**AlGa2As2P (Imm2): strain along [001] under uniaxial stress required for a given band gap**

This report covers a search for the strain along [001] under uniaxial stress that gives AlGa2As2P (Imm2) a band gap of 1.131 eV within 0.010 eV, based on PBE calculations in VASP. The search is confined to -1.2, 0, +1.2 and +2.4 %, since runs are possible at these settings only.

The first run, at 0 %, gives 1.071 eV. Below target. A run at +2.4 % is added to determine the direction and returns 0.934 eV. A straight line through the two latest points meets the target near -1.1 %, so -1.2 % is chosen. Result: 1.130 eV. The search ends here, since the result is close enough to the target. Total: three runs.